To identify, among 10 crystals of space group R-3m, a crystal with a Fermi velocity of 4.19 ×10⁵ m/s to within 0.09 ×10⁵ m/s, revTPSS calculations in VASP are carried out for one candidate after another. The calculations start from structures that had been relaxed with r2SCAN.

The candidates, together with their mean atomic mass, already known, are set out below.

```
candidate	mean atomic mass (u)
Nb2SiC	56
Ga2TeS	75
CuInS2	61
NbVSi2	50
NbMoSi2	61
NbWSi2	83
VGaO2	38
VGaSe2	70
V2SiC	35
Ta2SiC	100
```

The choice is guided by earlier results for crystals of space group R-3m, in which the Fermi velocity is mostly higher where the mean atomic mass is higher.

1. The first candidate is NbMoSi2, whose Fermi velocity comes out at 3.97 ×10⁵ m/s.
2. Being too low, the result points towards a higher mean atomic mass. The choice falls on VGaSe2 (70 u), which gives 4.19 ×10⁵ m/s.

This crystal therefore meets the requirement, and the search is complete.